## Searching crystals of space group R3 for a chosen band gap

Which of 13 crystals of space group R3 has a band gap of 1.000 eV, within 0.200 eV? We calculate the band gap with TPSS in VASP 6.6.1, one candidate at a time. Earlier calculations give the mean nearest-neighbour distance for every candidate, as shown in the following table.

```
candidate	mean nearest-neighbour distance (Å)
ZnCd5Te6	2.7777
Al4NiPt3	2.5196
Nb2V3WC3	2.0766
ZnCd5Se6	2.5936
AlB5N6	1.5975
ScAlGa2O6	1.9290
Sc2GaInO6	2.0321
NbV3W2C3	2.0616
Sc3AlO6	1.9825
Hf3Si3N8	1.8068
Sc2AlGaO6	1.9460
Al4Pt3Rh	2.5662
AlGa3O6	1.9139
```

For crystals of space group R3, a larger mean nearest-neighbour distance has mostly gone together with a smaller band gap in earlier results, and this helps us decide which candidate to try.

1. The first candidate is Sc3AlO6, with a band gap of 4.480 eV.
2. That is too high. Moving to a larger mean nearest-neighbour distance, we take ZnCd5Se6, whose mean nearest-neighbour distance is 2.5936 Å. Its result is 0.831 eV.

The search ends here, as this crystal matches what we were looking for.